Goal: a lattice parameter a of 4.1568 Å for Sr2ZrO4 (I4/mmm), within 0.0030 Å, by tuning the share of Sr replaced by Ba. Calculations: PBEsol in VASP 6.6.1. I can only run the calculations at 0, 25, 50, 75 and 100 %.

Starting at 0 %, I get 4.1080 Å. My starting point was already at the end of the range, and the result there was too low. That leaves only one direction to go, so the next run was 25 %, which gave 4.1253 Å.

A straight line through the last two runs reaches the target at about 71 %. The nearest setting available is 75 %, which gives 4.1579 Å. Good enough: the result is within tolerance, and I made three runs in total.